The task is to find the pressure at which Li5NCl2 (R-3m) has a minimum optical phonon frequency of 139.2 cm⁻¹. A deviation of 2.0 cm⁻¹ is allowed. Each run is a calculation with PET-MAD-S 1.6+D3(BJ), done in UPET. A calculation is possible at 0, 3, 6 and 12 GPa, but at no other setting.

At 3 GPa, the first calculation gives 126.6 cm⁻¹. The value is below the target. We do not yet know the direction. A second run at 0 GPa gives 112.4 cm⁻¹. A straight line through the last two runs reaches the target at about 5.7 GPa. The nearest setting available is 6 GPa. It gives 138.2 cm⁻¹. This value is close enough to the target of 139.2 cm⁻¹. The search stops here.

The table below lists all runs described above, in the order in which they were made.

```
pressure (GPa),min. optical phonon at Γ (cm⁻¹)
3,126.6
0,112.4
6,138.2
```